This section looks for the share of Ba replaced by Ca that gives BaTaO3 (cubic perovskite) a density of 7.7 g/cm³, allowing a tolerance of 0.1 g/cm³. The calculations were carried out with PBEsol in VASP 6.6.1. Only a fixed set of settings was available for the calculations, namely 0, 33.3, 66.7 and 100 %, so the answer has to be one of these.

The search began with a run at 0 %, giving 8.9 g/cm³. The first run used the setting at one end of the available range, and the value it gave was too high. This meant that only the settings on one side of it were left to try, so the next run used 33.3 %, which gave 8.3 g/cm³. A straight line through the last two runs reaches the target at about 67 %. The nearest available setting is 66.7 %, which gives 7.7 g/cm³. Since this is within the tolerance, the search stopped at this point, having taken three runs.